The task is to find, among 12 crystals of space group I4_1/amd, one whose formation energy equals -2.614 eV/atom within 0.100 eV/atom. Each candidate is calculated in turn with VASP at the PBE+U level.

For each candidate, the mean atomic mass is available in advance, as shown below.

| candidate | mean atomic mass (u) |
|---|---|
| Ni2Tc2O7 | 38 |
| Eu2Pt6As3 | 154 |
| EuCo9Sn2 | 77 |
| GeFe2O4 | 35 |
| Gd2Ru2O7 | 57 |
| EuCo9Ge2 | 69 |
| EuGa2In | 102 |
| MgCr2O4 | 27 |
| Mn2Tc2O7 | 38 |
| DyVO4 | 46 |
| EuCo9Si2 | 62 |
| Fe2Sb2O7 | 42 |

Earlier results for crystals of space group I4_1/amd show that a higher mean atomic mass mostly goes with a higher formation energy. This is used to guide the choice of candidates.

1. For Ni2Tc2O7, the first candidate, a formation energy of -1.483 eV/atom is calculated.
2. The value exceeds the target. Next, MgCr2O4 is chosen for its lower mean atomic mass (27 u), and -2.634 eV/atom is obtained.

The crystal looked for is thus identified, its result matching the target of -2.614 eV/atom.